Question for this entry: at which thickness of a film with (110) faces does the minimum direct gap of InAgSe2 (I-42d) come to 1.300 eV (within 0.030 eV)? I answer it with PBEsol+D3(BJ)-ATM runs in the unnamed code. The settings open to me are 6.4, 8.6, 10.7 and 12.9 Å, and nothing else.

Starting at 8.6 Å, I get 1.088 eV. That falls short of the target. I needed a second point to see the direction and took 10.7 Å: 0.959 eV. The last step went the wrong way, so I went to 6.4 Å, on the other side. It gives 1.292 eV. That matches 1.300 eV within tolerance. Done.